Finding the strain along [1-100] under uniaxial stress that gives SiC (P3m1) a chosen refractive index at 193 nm

At what strain along [1-100] under uniaxial stress does the refractive index at 193 nm of SiC (P3m1) reach 3.725, to within 0.005? We answer this with r2SCAN (shifted to the B1WC gap) calculations in VASP. Since calculations could be done at -2, -1, 0, +1 and +2 % only, the question must be answered among these values.

We begin at 0 % and obtain 3.766.
The result lies above the target, and the direction is not yet known, so we add a run at +2 %. It gives 3.832.
Drawing a straight line through the last two results, we expect the target near −1.2 %. We therefore run at −1 %, the closest available setting, and obtain 3.743.
Fitting a straight line to the last two runs puts the target at about −1.6 %. We take −2 %, as close as we can get, and find 3.725.
The result is therefore acceptable and no further runs are needed.